Screening crystals that contain magnesium for a target band gap

We sought, among 15 crystals that contain magnesium, a crystal with a band gap of 2.955 eV to within 0.100 eV. Candidates were calculated one after another with PBE using VASP 6.6.1.

The known values of the mean atomic mass for the candidates are given in the following table.

```
candidate,structure,mean atomic mass (u)
MgH2,rutile,8.8
Mg4Zn3HgTe6Se2,Cm,88.6
SrLi8MgB4O12,P2/m,15.5
Mg3B2Se6,Pnnm,51.7
Mg2PbSe2S,P-3m1,74.3
MgCdO2,P3m1,42.2
RbKMg4As2S2,C222,43.6
MgZn,Amm2,44.8
Mg3ZnSi2Ge2N8,P1,28.2
Mg4ZnPd,C2/m,44.8
Ba2MgWO6,Fm-3m,57.9
MgZnS2,Cm,38.5
MgCuAsBr,P4/mmm,60.7
Mg3ZnGe2Sn2N8,P1,39.6
MgIn4CdS8,F-43m,60.9
```

Earlier results for crystals that contain magnesium show that those with a higher mean atomic mass mostly have a smaller band gap. This trend was used to guide the choice among the candidates.

For Mg3B2Se6, the first candidate, the calculation yields 1.311 eV. To raise the result, we selected a crystal with a lower mean atomic mass: MgZnS2, at 38.5 u. Its calculation yields 2.714 eV. As the result falls short of the target, we turned to a crystal with a lower mean atomic mass, namely Mg3ZnSi2Ge2N8 (28.2 u), which yields 2.950 eV. With the tolerance met, this crystal is identified as the one sought.